My question here is simple: what share of Zn replaced by Cd brings the shear modulus of ZnO (zinc blende) to 30.2 GPa, give or take 1.0 GPa? To find out, I ran SevenNet-l3i5 calculations in SevenNet. I could only run the calculations at 0, 25, 50, 75 and 100 %, so the answer has to come from those settings.

I started at 100 % and got 19.8 GPa.

Because I had started at an extreme setting and fallen short, there was only one direction left to go. I moved to 50 % and obtained 26.0 GPa.

The linear estimate from the last two runs is about 16 %. The nearest setting I can use is 25 %, which gives 30.5 GPa.

This falls within the tolerance, and I stopped there.